Calculations with PET-OMAD-S in UPET were made, one candidate at a time, to find which of 11 crystals of space group Cmmm reached a Young's modulus of 303.2 GPa, within 10.0 GPa.

Before the search, the mean nearest-neighbour distance of every candidate was available from earlier work, and these values were tabulated as follows.

| candidate | mean nearest-neighbour distance (Å) |
|---|---|
| Hf4TiTaNb2Si8 | 2.61 |
| Ta2MoS8 | 2.32 |
| Na3BiSe4 | 2.90 |
| Li7Pb2 | 2.77 |
| NbWO4 | 1.99 |
| AlW | 2.69 |
| YSc7N8 | 2.22 |
| CaCuPt4 | 2.66 |
| Ti4Al3Ga | 2.78 |
| Hf4C3N | 2.29 |
| Cr2MoO9 | 1.80 |

Among crystals of space group Cmmm, earlier results had shown that a larger mean nearest-neighbour distance was mostly accompanied by a lower Young's modulus. I used this to choose the next candidate.

1. Starting with Li7Pb2, the Young's modulus was found to be 43.7 GPa.
2. As the result lay below the target, NbWO4 was taken next for its smaller mean nearest-neighbour distance of 1.99 Å, and it gave 300.4 GPa.

It was thus the crystal the search had aimed at, and no further candidates were examined.